Which of 15 crystals that contain tellurium has a volume per atom of 17.7 Å³, within 0.5 Å³? We answer this by calculating the volume per atom of one candidate after another with SevenNet-0+D3(BJ) in SevenNet.

The candidates and their known mean atomic mass are as follows.

| candidate | structure | mean atomic mass (u) |
|---|---|---|
| Al4TeSeS2 | P3m1 | 47 |
| In3TeSeS | Cm | 97 |
| MgCdHg2Te4 | Pm | 131 |
| GaInTeSe | R3m | 98 |
| Sb2As2Te3Se3 | Cm | 101 |
| Bi2Te2S | R-3m | 141 |
| Al4TeSe2S | P3m1 | 53 |
| W4TeSe7 | P3m1 | 118 |
| InSb3Te5Se | Pm | 120 |
| YBiTe3 | R3m | 136 |
| WMoTe2Se2 | P-6m2 | 115 |
| WTeSe | P-3m1 | 130 |
| Ga8Te3Se3S2 | Cm | 78 |
| K3NaTe2O8 | P-3m1 | 37 |
| Ga2BiSbTe6 | Pm | 124 |

Among crystals that contain tellurium, a higher mean atomic mass mostly goes with a larger volume per atom, according to earlier results. The search uses this trend.

1. As the first candidate, WTeSe has a volume per atom of 22.4 Å³.
2. To lower the result, we select GaInTeSe, with a lower mean atomic mass of 98 u. Its value is 29.3 Å³.
3. The result for GaInTeSe moved away from the target, against the rule of thumb, so the mean atomic mass is not the only factor. The search continues. Being above the target, the result calls for a lower mean atomic mass. The next candidate, K3NaTe2O8 at 37 u, gives 17.6 Å³.

It is the crystal that was looked for, and the search ends here.